# Search for the pressure that gives SiC (zinc blende) the wanted volume per atom

Here the question is at what pressure the volume per atom of SiC (zinc blende) comes to 10.11 Å³ within 0.04 Å³, and it is answered by Tersoff calculations run in LAMMPS. Runs are restricted to 0, 5, 10 and 20 GPa.

The search begins at 10 GPa, where the result is 9.94 Å³. Given that pressure lowers the volume per atom, and that the value so far is too low, the next setting is 0 GPa. It gives 10.36 Å³. Joining the last two runs by a straight line gives an estimate of about 6.0 GPa, and the closest setting that can be used, 5 GPa, gives 10.14 Å³. With this value inside the tolerance, the search is complete.